# Pressure as a handle on the change in volume per atom of ZrO2 (P4_2/nmc)

What we want is the pressure at which ZrO2 (P4_2/nmc) has a change in volume per atom of -7.586 %, give or take 0.300 %. To find it, we run LDA calculations in GPAW 26.7.0. Before guessing, remember that the setting can only be 5, 10, 15 and 20 GPa, because those are the runs we are able to do.

We start at 5 GPa and get -2.263 %.

Look at where we started: an end of the range, and the value was already too high. Only one direction is left, so we go to 10 GPa, which gives -4.245 %.

If the change were linear, the target would be at about 18.4 GPa. Nearest to that is 20 GPa, and the run there gives -7.601 %.

That is within the tolerance, so we stop.